To find the pressure that brings the entropy at 298 K of Ge (diamond) to 31.24 J/(K·mol of atoms) (within 0.06 J/(K·mol of atoms)), I ran a series of PBEsol calculations with VASP. The choice is limited to 0, 1.5, 3, 4.5 and 6 GPa, so any answer has to be one of those.

The first run, at 0 GPa, gives 32.39 J/(K·mol of atoms).

Too high on the first try, and that try was already at one end of the range. So the remaining candidates all lie on one side, and the next run uses 3 GPa, giving 31.74 J/(K·mol of atoms).

Fitting a straight line to the last two runs suggests 5.3 GPa. The closest setting on offer is 6 GPa, and the result is 31.28 J/(K·mol of atoms).

That meets the target within the tolerance, and the search ends here.

The table below lists every run from above in the order it was carried out.

| pressure (GPa) | entropy at 298 K (J/(K·mol of atoms)) |
|---|---|
| 0 | 32.39 |
| 3 | 31.74 |
| 6 | 31.28 |